Which of 14 films that contain oxygen has an electron affinity of 3.51 eV, within 0.10 eV? To answer this, the electron affinity was calculated for one candidate at a time with HSE06@PBE in GPAW 26.7.0. Prior to computing the properties, each structure was relaxed with r2SCAN.

From earlier calculations, the band gap is already known for every candidate. These values are collected below.

| candidate | crystal structure | film | band gap (eV) |
|---|---|---|---|
| NaReO4(001) | I4_1/a | 11.5 Å | 5.171 |
| Si2N2O(110) | Cmc2_1 | 9.4 Å | 5.169 |
| MgZn2O3(010) | Imm2 | 9.7 Å | 3.511 |
| KIO3(11-20) | R3m | 9.2 Å | 4.351 |
| TaInO4(001) | P2/c | 5.2 Å | 4.512 |
| ZrO2(010) | P2_1/c | 7.8 Å | 3.555 |
| HfGeO4(100) | Cmmm | 9.7 Å | 2.434 |
| KClO3(010) | P2_1/m | 5.6 Å | 6.964 |
| LiInO2(110) | I4_1/amd | 6.1 Å | 3.116 |
| AlInO3(11-20) | R3m | 6.5 Å | 3.261 |
| MgHfIn2O6(11-20) | P-3m1 | 7.0 Å | 3.371 |
| Al2O3(11-20) | R3m | 6.0 Å | 5.849 |
| NaMoO3F(010) | P2_1/m | 3.7 Å | 5.707 |
| Ga2O3(0001) | R-3c | 4.5 Å | 4.010 |

In earlier results for films that contain oxygen, a larger band gap usually came with a smaller electron affinity. Candidates were selected with this in mind.

To begin, KIO3(11-20) is taken, giving an electron affinity of 2.59 eV.

Since the value is below the target, the next choice is ZrO2(010), whose band gap is smaller at 3.555 eV. The result is 1.33 eV.

The result for ZrO2(010) moved away from the target, contrary to the rule of thumb, so the band gap is evidently not all that counts. Since the value falls short, a candidate with a smaller band gap comes next. That is HfGeO4(100) (2.434 eV), which gives 6.48 eV.

Joining the last two results by a straight line gives an estimated band gap of about 3.080 eV, and LiInO2(110), with 3.116 eV, is the closest candidate left. Its result is 3.56 eV.

With 3.56 eV, LiInO2(110) meets the target after four runs.